Using PET-OMat-S in UPET, we search for the biaxial strain in the (001) plane at which the volume per atom of Zr3HfO8 (P-42m) equals 11.65 Å³ within 0.03 Å³. Only the settings -1, 0, +1 and +2 % are available for runs.

Starting at 0 % gives 11.48 Å³. So far the result is too low, and stretching a crystal usually gives it more volume. The search therefore moves to +1 %, giving 11.66 Å³. This meets the target: +1 %, with 11.66 Å³, after two runs. An interpolation between the runs gives about +0.94 % for exactly 11.65 Å³.